Picking one of the crystals that contain titanium by its volume per atom

Among 9 crystals that contain titanium, one with a volume per atom of 10.095 Å³ is wanted. Results within 0.400 Å³ count as a match. The volume per atom comes from LDA calculations in the unnamed code, done for one candidate after another.

The table below shows the known mean atomic mass of each candidate.

| candidate | mean atomic mass (u) |
|---|---|
| SrTiSnPbO6 (Pmm2) | 55.74 |
| TiFe2 (P6_3/mmc) | 53.19 |
| TiNbN2 (C2/m) | 42.20 |
| MgTiO3 (R-3) | 24.03 |
| TiTe2 (Fd-3m) | 101.02 |
| Ba2TiRuO6 (P4/mmm) | 51.96 |
| Ti2CN (P4/mmm) | 30.44 |
| TiSnSO2 (Pmm2) | 46.13 |
| La2Ti3AuSi4 (P-4m2) | 73.07 |

Among crystals that contain titanium, a higher mean atomic mass mostly goes with a larger volume per atom. This is known from earlier results. It helps us choose the next candidate.

For the first run, I chose SrTiSnPbO6. Its calculated volume per atom is 12.505 Å³. Since the value is too high, the search moves to a lower mean atomic mass. The next candidate is TiSnSO2, with 46.13 u. It gives 14.744 Å³. The result for TiSnSO2 moved away from the target, against the rule of thumb. So the mean atomic mass is not all that counts. The search continues. Since the value is too high, the search moves to a lower mean atomic mass. The next candidate is MgTiO3, with 24.03 u. It gives 9.874 Å³. The result lies within the tolerance. This crystal is the answer, found after three runs.